The question is which pressure brings the band gap of Al3InAs2P2 (R3m) to 1.14 eV, within 0.01 eV. Calculations with PBEsol in VASP answer it. The available settings are 0, 1, 2 and 4 GPa. No others can be run.

First setting: 0 GPa. Result: 1.27 eV.

The first setting lay at the edge of the range. The resulting value was too high. The search could only continue in one direction. It continued with 2 GPa. The value there is 1.21 eV.

A straight line through the last two runs reaches the target near 4.3 GPa. The nearest available setting is 4 GPa. It gives 1.14 eV.

The result lies within the tolerance. No further runs are needed.